Searching crystals of space group P4/mmm that contain nitrogen for a chosen elastic constant C44

Task: among 12 crystals of space group P4/mmm that contain nitrogen, find one whose elastic constant C44 is 147.7 GPa, within 5.0 GPa. The elastic constant C44 comes from MACE-MPA-0 calculations in MACE, done one at a time. For each candidate, the formation energy is already known from previous calculations. The table lists these values.

```
candidate    formation energy (eV/atom)
V8CN                             −0.311
HfNbMo2N4                        −0.794
DyYN2                            −1.756
ZrVCN                            −1.000
ZrHfV2N4                         −1.348
ZrHf2TiC2N2                      −1.401
HfCrCN                           −0.809
VFe3N                            −0.193
YScN2                            −1.765
Li5ZrAs2N                        −0.759
YSc2GaN4                         −1.315
NbCrCN                           −0.449
```

Earlier results for crystals of space group P4/mmm that contain nitrogen show that those with a higher formation energy mostly have a lower elastic constant C44. This guides the choice of the next candidate.

For a start, NbCrCN is taken. Its elastic constant C44 is 76.8 GPa. The value lies below the target, so the next candidate needs a lower formation energy. YSc2GaN4, with −1.315 eV/atom, gives 103.9 GPa. The result is below the target. A crystal with a lower formation energy is next, DyYN2 at −1.756 eV/atom, and it gives 123.1 GPa. That is too low, so the next candidate has a lower formation energy: YScN2, with −1.765 eV/atom. It gives 149.0 GPa. This crystal meets the target, which ends the search after four runs.